Finding the biaxial strain in its plane that gives WSeS (single layer) the wanted mean nearest-neighbour distance

At which biaxial strain in its plane does the mean nearest-neighbour distance of WSeS (single layer) reach 2.4624 Å, within 0.0010 Å? I ran PBE+SOC calculations in VASP to find out. Calculations were possible at -2, -1, 0, +1 and +2 %, and at no other settings.

Starting at +1 % gives 2.4686 Å. Stretching a crystal usually moves its atoms apart. Given that the value is too high, -1 % is the sensible next setting, and it gives 2.4556 Å.

The last two runs, joined by a straight line, hit the target at roughly 0.0 %. 0 % is the nearest setting I can use, and it gives 2.4619 Å. That is within the tolerance, so the search stops here.